The pressure is varied for Na5LiSe6 (P-62m). The aim is a lattice parameter a of 7.748 Å, with a tolerance of 0.030 Å. UPET 0.3.1 computes each run with PET-MAD-S 1.6. We can run the calculation at 0, 1.5, 3, 4.5 and 6 GPa, and at no other setting.

First run: at 0 GPa, the value is 7.828 Å.

The value so far is too high. We know that pressure usually shortens the lattice parameters. The next setting is therefore 1.5 GPa. It gives 7.674 Å.

Setting 0 GPa and setting 1.5 GPa sit next to each other. Their results enclose 7.748 Å. Neither is within the tolerance. We report 1.5 GPa, which gives 7.674 Å. The target would be reached at about 0.8 GPa by linear interpolation.